**Looking through sheets that contain indium for the right minimum direct gap**

We had 11 sheets that contain indium and wanted one with a minimum direct gap of 2.15 eV, give or take 0.04 eV. Each candidate took its own r2SCAN+D3(BJ) calculation in VASP, one after the other. From earlier calculations we already had the mean nearest-neighbour distance of each candidate, listed below.

<table>
<tr><th>candidate</th><th>form</th><th>mean nearest-neighbour distance (Å)</th></tr>
<tr><td>InBi2SbTe6</td><td>single layer</td><td>3.00</td></tr>
<tr><td>GaIn3Se4</td><td>2 layers</td><td>2.57</td></tr>
<tr><td>In3Se2S</td><td>single layer</td><td>2.59</td></tr>
<tr><td>In4Se3S</td><td>single layer</td><td>2.60</td></tr>
<tr><td>GaIn5Se6</td><td>single layer</td><td>2.59</td></tr>
<tr><td>In6Te2Se3S</td><td>single layer</td><td>2.65</td></tr>
<tr><td>GaInS3</td><td>2 layers</td><td>2.33</td></tr>
<tr><td>InS</td><td>3 layers</td><td>2.52</td></tr>
<tr><td>GaIn3Te4</td><td>single layer</td><td>2.73</td></tr>
<tr><td>InSbSe3</td><td>2 layers</td><td>2.76</td></tr>
<tr><td>In2Te5</td><td>single layer</td><td>2.81</td></tr>
</table>

The choice was guided by earlier results for sheets that contain indium, where those with a larger mean nearest-neighbour distance mostly had a smaller minimum direct gap.

1. Our first calculation was for InBi2SbTe6 and gave a minimum direct gap of 1.07 eV.
2. The value was too low. Next came In4Se3S, a crystal with a smaller mean nearest-neighbour distance (2.60 Å), and it gave 2.16 eV.

That matched 2.15 eV, which made this the crystal we had been after.